**Finding the biaxial strain in the (110) plane at which MnFe3 (P4/mmm) reaches a set in-plane stress**

Using PBE in VASP 6.6.1, I search for the biaxial strain in the (110) plane that gives MnFe3 (P4/mmm) an in-plane stress of 2.49 GPa, with a tolerance of 0.50 GPa. Calculations can be run at -2, -1, +1 and +2 %, but not at values in between or beyond these.

My first run is at +2 % and gives 4.78 GPa. At this point the result was too high. It is known that more stretching needs more tensile stress, so the next run used −1 % and gave −2.32 GPa. Drawing a straight line through the last two points, I expect the target at about +1.0 %. The run at +1 %, the nearest setting, gives 2.33 GPa. The search is complete after three runs, as the result falls within the tolerance.